The aim is to find, among 13 crystals of four elements, one with a minimum direct gap of 0.5 eV (tolerance 0.1 eV). Candidates are calculated one by one using PBEsol+D3 in GPAW. Geometry relaxation was done separately with PBE+D3(BJ), and the resulting structures were used as they stood.

The candidates and their previously known mean atomic mass are listed here.

| candidate | structure | mean atomic mass (u) |
|---|---|---|
| AlB3P2N2 | Cm | 19 |
| NaAuICl | Pmm2 | 96 |
| In6Te2Se3S | Cm | 101 |
| Ga4Te2SeS | P3m1 | 81 |
| Sb2TeSeS | R3m | 96 |
| BiSbTeSe2 | C2/m | 123 |
| Sb2SeSI2 | Pmn2_1 | 101 |
| CuSbPCl | P3m1 | 63 |
| BiSbTeSe2 | R3m | 123 |
| LiAuICl | Pmm2 | 92 |
| Al4Te2SeS | P3m1 | 59 |
| GaInTeSe | R3m | 98 |
| GaAgH4O4 | P2/m | 25 |

The choice was guided by earlier results for crystals of four elements: where the mean atomic mass is higher, the minimum direct gap is mostly smaller.

A first calculation for In6Te2Se3S returns 0.2 eV. Too low. Moving to a lower mean atomic mass, the search takes Ga4Te2SeS, at 81 u, which returns 0.5 eV. As this is close enough to the target of 0.5 eV, no further crystals were examined.